Goal for AlP (wurtzite): find the biaxial strain in the (0001) plane that gives a minimum direct gap of 3.41 eV, to within 0.03 eV. Runs are done in GPAW at the HSE06@PBE level. All calculations start from structures relaxed with PBEsol. Runs can be done only at -1, 0, +1 and +2 %.

Starting at +2 %, the calculation gives 2.76 eV. With the first run at the end of the range and the result too low, the search can only go one way. +1 % comes next and gives 3.05 eV. The last two runs, joined by a straight line, put the target near −0.2 %. Next is 0 %, the nearest available, with 3.23 eV. On a linear estimate the target lies at about −1.0 %. The closest setting that can be run is −1 %: 3.41 eV. With 3.41 eV at −1 %, the search ends.